## TiSi5C6 (P3m1) with the strain along [11-20] under uniaxial stress varied to match a required volume per atom

The exercise asked at which strain along [11-20] under uniaxial stress the volume per atom of TiSi5C6 (P3m1) reached 10.87 Å³, within 0.01 Å³. Calculations with PBEsol in GPAW 26.7.0 were used to answer it. The available settings were -1, -0.5, 0, +0.5 and +1 %, and no calculations were made between or beyond them.

Starting at -1 %, we found 10.73 Å³. At this stage the value was too low. It is known that stretching a crystal usually gives it more volume. The search therefore continued with 0 %, and the result was 10.80 Å³. The linear estimate from the last two runs was about +1.00 %. The closest setting available was +1 %, and it gave 10.87 Å³. This fell within the tolerance, so the search was complete after three runs.

Each of the runs above appears in the table below, listed in the order of calculation.

\begin{tabular}{lr}
\hline
strain (\%) & volume per atom (Å³) \\
\hline
-1 & 10.73 \\
0 & 10.80 \\
1 & 10.87 \\
\hline
\end{tabular}